Calculations (PBEsol, VASP) are used to find at which pressure the density of SiGeO4 (Cmmm) equals 5.346 g/cm³, to within 0.006 g/cm³. Only the settings 0, 1.5, 3 and 6 GPa are available for calculation.

Run 1, at 0 GPa: 5.286 g/cm³. Because pressure raises the density, and the value obtained so far is too low, the search was moved to 3 GPa. This run gave 5.346 g/cm³. This meets the target of 5.346 g/cm³ within the tolerance. No further runs were made.